### Matching a wanted surface energy within films with (10-10) faces

The question here is which of 9 films with (10-10) faces has a surface energy of 2.0 J/m², within 0.1 J/m². We calculate the surface energy for one candidate at a time, using MACE-MPA-0+D3(BJ) in MACE 0.3.16.

We start from results that are already available. Earlier calculations give the following values of mean nearest-neighbour distance for the candidates.

<table>
<tr><th>candidate</th><th>crystal structure</th><th>film</th><th>mean nearest-neighbour distance (Å)</th></tr>
<tr><td>In6SbAs2P3(10-10)</td><td>P31m</td><td>12.8 Å</td><td>2.58</td></tr>
<tr><td>Sc2GaInO6(10-10)</td><td>P-3m1</td><td>5.8 Å</td><td>2.01</td></tr>
<tr><td>Al3GaIn2N6(10-10)</td><td>P31m</td><td>4.9 Å</td><td>1.90</td></tr>
<tr><td>Zn2CdSe3(10-10)</td><td>P6_3mc</td><td>10.6 Å</td><td>2.47</td></tr>
<tr><td>CdO(10-10)</td><td>wurtzite</td><td>12.6 Å</td><td>2.17</td></tr>
<tr><td>CaMgO2(10-10)</td><td>R-3m</td><td>3.7 Å</td><td>2.10</td></tr>
<tr><td>CdTe(10-10)</td><td>wurtzite</td><td>8.1 Å</td><td>2.79</td></tr>
<tr><td>LaCuO2(10-10)</td><td>R-3m</td><td>7.8 Å</td><td>1.90</td></tr>
<tr><td>SiSnC2(10-10)</td><td>P6_3mc</td><td>5.8 Å</td><td>1.90</td></tr>
</table>

In films with (10-10) faces, as earlier results show, the surface energy mostly decreases as the mean nearest-neighbour distance becomes larger. This served as our guide in the search.

Our first candidate, Zn2CdSe3(10-10), gives a surface energy of 0.4 J/m². Too low, so we move to a smaller mean nearest-neighbour distance. The candidate Al3GaIn2N6(10-10) has 1.90 Å and gives 2.0 J/m². This is within the tolerance of the target value, so this crystal is the one we wanted and no further candidates need to be checked.